### Search among crystals of space group Cmcm for a target formation energy

The formation energy is calculated with PBE+U in VASP for one candidate at a time, until one of 9 crystals of space group Cmcm gives −1.853 eV/atom within 0.080 eV/atom. Each candidate is listed below together with its known mean atomic mass.

```
candidate   mean atomic mass (u)
RbNiPbF7                   48.43
GdGa2NiHg2                126.09
Gd3WB7                     66.48
SrMn2Ru2O9                 38.83
Rb3MnNiO4                  48.23
CsVTlO3                    72.70
VCrAgO4                    39.26
EuRu2PC                    79.42
CaLaCrO4                   42.14
```

Earlier results for crystals of space group Cmcm show that those with a higher mean atomic mass mostly have a higher formation energy. This is used to guide the choice of candidates. A formation energy of −0.217 eV/atom is obtained for GdGa2NiHg2, the first candidate. Too high. A lower mean atomic mass is chosen next, that of EuRu2PC (79.42 u), which yields −0.445 eV/atom. This is too high, so a crystal with a lower mean atomic mass is taken next: SrMn2Ru2O9, with 38.83 u. It gives −1.838 eV/atom. The search among the crystals ends here, since this one fulfils the condition.